### Finding a given effective electron mass among crystals that contain tin

Which of 15 crystals that contain tin has an effective electron mass of 0.800 mₑ, within 0.020 mₑ? The effective electron mass is calculated with optB86b-vdW in VASP, one candidate at a time. These calculations start from structures already relaxed with PBEsol. The table lists the band gap of each candidate from earlier calculations.

```
candidate     structure  band gap (eV)
KLaSn2O6         P4/mmm           1.64
Mg2SiSnN4            Pc           2.29
SnPb5O8        P4_22_12           1.42
Mg2SnS3            Immm           0.96
Sr2ZrSnO6          C2/m           4.02
Mg4SiGeSn2N8         P1           2.11
Ge3Sn3N8            P-6           0.76
Si3SnO8             R3m           3.17
Mg2GeSnN4            Pc           1.85
SnC              P6_3mc           0.90
Sn3O4          P4_2/mbc           1.44
SnSiO4             P2_1           3.11
Ba2GeSnF12         C2/m           5.36
SiSn3O8            Pmm2           1.36
Si4GeSnO12         C222           3.62
```

Earlier work on crystals that contain tin links band gap to effective electron mass. A larger band gap mostly comes with a larger effective electron mass. The choice of candidates follows this.

First comes Si3SnO8. The calculated effective electron mass is 0.733 mₑ. Since the result is too low, the next choice is Si4GeSnO12, with a larger band gap of 3.62 eV. The calculation gives 0.805 mₑ. This crystal is the one we were looking for. The search ends after two runs.